At which pressure does KCdI3 (cubic perovskite) have a density of states near the Fermi level of 0.284 states/eV per atom, within 0.005 states/eV per atom? The calculations below, done with PBEsol in SIESTA 5.4.2, answer this. The available settings for runs are 0, 2, 4, 6 and 8 GPa, and no others.

Starting at 0 GPa gives 0.329 states/eV per atom. With the first run at the limit of the range giving a value that was too high, every remaining setting lies on one side of it. Next in line was 2 GPa, which gave 0.282 states/eV per atom. That is close enough to 0.284 states/eV per atom, so no further runs are needed.